**Which strain along [001] under uniaxial stress gives InBi (P4/nmm) the wanted uniaxial stress**

This search looks for the strain along [001] under uniaxial stress at which the uniaxial stress of InBi (P4/nmm) comes to 0.25 GPa, within 0.04 GPa, using PET-OMat-S in UPET 0.3.1. We can run calculations only at -2.4, -1.2, +1.2 and +2.4 %.

We start at −2.4 % and obtain −0.34 GPa.
Because more stretching needs more tensile stress, a result that is too low points to +1.2 % as the next setting. That run gives 0.25 GPa.
This lies within the tolerance of the target, so the search ends here.